Calculations with PBEsol in Quantum ESPRESSO determine the strain along [111] under uniaxial stress at which InP (zinc blende) has a Poisson's ratio of 0.289, to within 0.001. The available settings are limited to -2, -1, 0, +1 and +2 %.

The search begins at 0 %, with a result of 0.292.

Since the value is too high and a single run gives no direction, the next run is at +1 %. Result: 0.288. The target was 0.289. This result is within tolerance, and the search stops here.